Which pressure brings the band gap of Al3InN4 (P3m1) to 1.44 eV, within 0.01 eV, can be answered with PBE+D3(BJ) calculations in CP2K, and that is what was done here. Keep in mind that the available settings are limited to 0, 5, 10 and 15 GPa.

Starting at 0 GPa, the calculation yields 1.39 eV.

The first run used the setting at the very end of the range, and its result was too low, so the search continued with the settings on the only side left, beginning with 5 GPa. It gave 1.44 eV.

This is close enough to the target of 1.44 eV, and the search ends after two runs.